The task is to find, among 12 crystals that contain sodium, one with a density of states near the Fermi level of 0.236 states/eV per atom to within 0.010 states/eV per atom. I run LDA in VASP for one candidate after another. Before these calculations, I relaxed the crystal structures with PBE. The candidates and their known mean atomic mass are as follows.

```
candidate	structure	mean atomic mass (u)
NaLaRu2O6	P4/mmm	46.0
NaSr2CBr	P4mm	58.0
KNaNbSe2	P3m1	62.6
NaHg2	P6/mmm	141.4
NaLaVO4	I4mm	39.5
Na2CdPb	F-43m	91.4
RbNaNbSe2	P3m1	71.9
Na2MnSnTe4	Cm	91.3
CsNaNbSe2	P3m1	81.3
NaLiNbSe2	P3m1	56.2
Na2Au3	Immm	127.4
KNaAu2	P4/mmm	114.0
```

In earlier results for crystals that contain sodium, the density of states near the Fermi level mostly went down when the mean atomic mass went up. This guides the search.

For Na2MnSnTe4, the first candidate, the density of states near the Fermi level comes out as 0.425 states/eV per atom. The result is above the target. Next is Na2Au3, with a higher mean atomic mass of 127.4 u, which gives 0.235 states/eV per atom. The result lies within the tolerance, so this crystal is the one sought.